# Search over share of In replaced by Al for a target density in In4As3P (Pm)

Objective: a density of 5.345 g/cm³ ± 0.100 g/cm³ for In4As3P (Pm), reached by adjusting the share of In replaced by Al. Method: PBEsol, run in the unnamed plane-wave code. Only 0, 25, 50, 75 and 100 % are available as settings for the runs.

At 50 %, the first calculation yields 4.549 g/cm³. This is too low, and the direction is not yet known. A second run at 75 % gives 4.007 g/cm³.

By a linear estimate the target lies at about 13 %. The nearest setting, 25 %, is run next and gives 5.006 g/cm³. The last two runs, joined by a straight line, point to roughly 8 %. Run at 0 %: 5.400 g/cm³. This agrees with the target within tolerance, which ends the search.